We searched for the biaxial strain in the (100) plane that brought the density of GaInSbP (Pmm2) to 5.05 g/cm³, within 0.01 g/cm³, using SevenNet-l3i5+D3(BJ) calculations performed with SevenNet. The grid of settings comprised -2.4, -1.2, 0, +1.2 and +2.4 % only.

At 0 %, the initial calculation yielded 5.20 g/cm³.

The result was too high. It is known that stretching a crystal usually lowers its density. The search therefore moved to +1.2 %, and this run gave 5.13 g/cm³.

A linear estimate from the last two runs placed the target near +2.6 %, so the next run was made at +2.4 %, the closest available setting. It gave 5.05 g/cm³.

With 5.05 g/cm³ at +2.4 %, the target was reached after three runs.